The task is to find the strain along [001] under uniaxial stress at which MgSiO3 (C2/c) has a minimum direct gap of 4.654 eV, to within 0.006 eV, using calculations with PBE in VASP. Keep in mind that runs are available only at -2, -1, 0, +1 and +2 %, so the answer has to be one of these values.

Our first run is at 0 %, and it comes out at 4.720 eV.

Because the result is too high and a single run says nothing about the direction, we add a run at -2 %. The result is 4.774 eV.

A linear estimate from the last two runs puts the target at roughly +2.4 %. The nearest setting available is +2 %, which gives 4.652 eV.

This result is within the tolerance, which completes the search.

The following table gathers the runs just described, keeping the order in which they were done.

```
strain (%)  minimum direct gap (eV)
0                             4.720
-2                            4.774
2                             4.652
```